The mean nearest-neighbour distance of InAlSb2 (P-4m2) depends on the biaxial strain in the (001) plane, and PBE runs in VASP 6.6.1 are used to find where it reaches 2.7304 Å, within 0.0010 Å. Calculations can be performed at -2.25, -1.5, -0.75 and 0 % only.

Starting at 0 %, the run returns 2.7516 Å.
It is known that stretching a crystal usually moves its atoms apart. As the value so far is too high, -0.75 % is the appropriate next setting. It yields 2.7443 Å.
The last two runs define a straight line that meets the target at about -2.18 %. The nearest possible setting, -2.25 %, yields 2.7299 Å.
That lies within the tolerance, which ends the search.